Calculations with PBEsol in VASP are used to find, among 10 crystals of space group I-42d, a crystal with a minimum optical phonon frequency of 47 cm⁻¹, within 1 cm⁻¹. The candidates are treated one at a time.

The volume per atom of each candidate is known from earlier calculations and is listed in the following table.

| candidate | volume per atom (Å³) |
|---|---|
| GaCuS2 | 18.282 |
| CdPbP2 | 26.542 |
| MgCN2 | 13.819 |
| NaGaS2 | 22.430 |
| MgCdS2 | 23.599 |
| CuBTe2 | 21.166 |
| GaCuTe2 | 26.802 |
| GaCuSe2 | 21.524 |
| YGaN2 | 12.997 |
| AlCuS2 | 18.073 |

The choice of candidates draws on earlier results for crystals of space group I-42d, which indicate that a larger volume per atom mostly goes together with a lower minimum optical phonon frequency.

1. As the first candidate, GaCuSe2 is calculated, yielding a minimum optical phonon frequency of 64 cm⁻¹.
2. The result is above the target, which points to a crystal with a larger volume per atom. For MgCdS2, with a volume per atom of 23.599 Å³, the value obtained is 63 cm⁻¹.
3. Since the result exceeds the target, the next candidate is chosen with a larger volume per atom. This is CdPbP2, with a volume per atom of 26.542 Å³, and its calculation yields 47 cm⁻¹.

As this value is within the tolerance of the target, the search is concluded, and this crystal is the one sought.